Picking out a crystal with the right elastic constant C33 from crystals that contain magnesium

Here we search among 11 crystals that contain magnesium for an elastic constant C33 of 99 GPa. A result within 5 GPa counts as a match. We calculate the candidates one after another with PBEsol in VASP.

Earlier calculations give us the formation energy of every candidate. These values are collected in the following table.

```
candidate	structure	formation energy (eV/atom)
MgPbTeSe	R3m	-0.712
Mg2ZrO4	I-42d	-2.932
Mg2ZnCdO4	P-4m2	-1.963
MgZnS2	R3m	-1.095
MgNi2O3	P-3m1	-1.320
SrMgSe2	R-3m	-1.620
Mg2SeS	R3m	-1.305
Mg2AlAgSe4	I-42m	-0.898
MgCdTe2	R3m	-0.598
MgPbO3	R3c	-1.713
CsMgSb	P4/nmm	-0.604
```

When we choose among the candidates, a pattern from earlier results helps. In crystals that contain magnesium, those with a higher formation energy mostly have a lower elastic constant C33. Our first choice is MgPbTeSe, and the calculation gives 80 GPa. Since the value is too low, a crystal with a lower formation energy is chosen next. This is Mg2AlAgSe4, with −0.898 eV/atom, and it gives 64 GPa. With Mg2AlAgSe4, the value went the wrong way, even though the rule of thumb suggested otherwise. This shows that the formation energy alone does not decide the result. The search goes on. Since the value is too low, a crystal with a lower formation energy is chosen next. This is Mg2SeS, with −1.305 eV/atom, and it gives 87 GPa. Joining the last two results with a straight line points to a formation energy near −1.517 eV/atom. We choose SrMgSe2, whose formation energy of −1.620 eV/atom is closest, and get 94 GPa. That is within the tolerance, which means we have found the crystal we wanted.